Which biaxial strain in its plane gives ScSbTeSe2 (single layer) a maximum zone-centre phonon frequency without LO shift of 253.8 cm⁻¹, to within 0.6 cm⁻¹? We find out by calculating with LDA in VASP 6.6.1. The runs are limited to 0, +0.5, +1 and +2 %, and nothing in between.

At +0.5 %, our first calculation gives 256.3 cm⁻¹.

We're above the target, but with a single run we can't tell which direction helps. So we run at +1 % and get 253.4 cm⁻¹.

We now hit 253.8 cm⁻¹ within the tolerance, which finishes the search after two runs.